Problem: find the biaxial strain in the (010) plane for which the calculated mean nearest-neighbour distance of Sc3Al4GaN8 (Cm) lies within 0.0020 Å of 1.9500 Å. Method: r2SCAN, in VASP. Only the following settings are available for runs: -2, -1, 0, +1 and +2 %.

A first calculation at 0 % yields 1.9311 Å. The value so far is too low. Since stretching a crystal usually moves its atoms apart, the next setting should be +2 %. The run at +2 % gives 1.9494 Å. That is within the tolerance, and the search is complete.